This section asks one question. What strain along [100] under uniaxial stress gives ScInCu2O4 (P2/m) a volume per atom of 13.59 Å³, within 0.01 Å³? Runs with SevenNet-0 in SevenNet settle it. The calculations can be done at -4.5, -3, -1.5 and 0 % only.

The search begins at −3 %, with a result of 13.50 Å³. The current result is too low. Because stretching a crystal usually gives it more volume, the search turned to 0 %, which gave 13.68 Å³. A straight line through the last two runs reaches the target at about −1.5 %. The nearest available setting is −1.5 %. It gives 13.59 Å³. This is close enough to the target of 13.59 Å³. The search stops here.